The aim is to find the pressure at which the volume per atom of LiBC (P6_3/mmc) reaches 7.40 Å³, to within 0.03 Å³. The volume per atom is calculated with r2SCAN in VASP 6.6.1. Calculations are available only at the following settings: 0, 3, 6 and 12 GPa.

The search begins at 0 GPa, which gives 7.58 Å³. Because pressure lowers the volume per atom, a value that is too high points the search towards 6 GPa, where the result is 7.23 Å³. A linear estimate from the last two runs puts the target at about 3.1 GPa. The closest setting available is 3 GPa, and it gives 7.39 Å³. As this falls within the tolerance, the search is complete.